At what pressure does the density of CoCu2Ag3 (P4mm) come to 9.767 g/cm³? A result within 0.020 g/cm³ is accepted, and each run is made with EAM in LAMMPS. The settings at which a calculation may be performed are restricted to 0, 1.5, 3 and 4.5 GPa.

A first run is made at 0 GPa, and a value of 9.658 g/cm³ is obtained. It is known that pressure raises the density. With the current value too low, the setting is therefore moved to 3 GPa, and 9.894 g/cm³ is obtained.

A straight-line estimate from the last two runs gives approximately 1.4 GPa. The nearest possible setting, 1.5 GPa, is taken, and a value of 9.777 g/cm³ results. Since this lies within the tolerance, no further run is needed.